# Finding the biaxial strain in the (001) plane that gives Ba2ScNbO6 (P4/mmm) a chosen mean nearest-neighbour distance

For Ba2ScNbO6 (P4/mmm), we search for the biaxial strain in the (001) plane that brings the mean nearest-neighbour distance to 2.199 Å, allowing a deviation of 0.001 Å. All runs use PBE in ABINIT. Only the following settings are available for runs: -1.6, -0.8, 0, +0.8 and +1.6 %.

We begin at 0 % and obtain 2.184 Å. The value so far is too low. Since stretching a crystal usually moves its atoms apart, the next setting should be +1.6 %. The run at +1.6 % gives 2.199 Å. Since this is within the tolerance, the search is finished after two runs.